We look for the strain along [0001] under uniaxial stress that brings the effective hole mass of GaAlN2 (P3m1) to 0.577 mₑ, within 0.004 mₑ, using MS2 calculations in GPAW 26.7.0. Runs are possible only at the following settings: -1, 0, +1 and +2 %.

At 0 % the first run gives 0.596 mₑ. This is too high, and one run does not show which way to go. A second run at +2 % gives 0.563 mₑ.

Drawing a straight line through the last two results puts the target near +1.2 %. The run at +1 %, the nearest setting, gives 0.576 mₑ. That is within the tolerance. The search stops here, after three runs.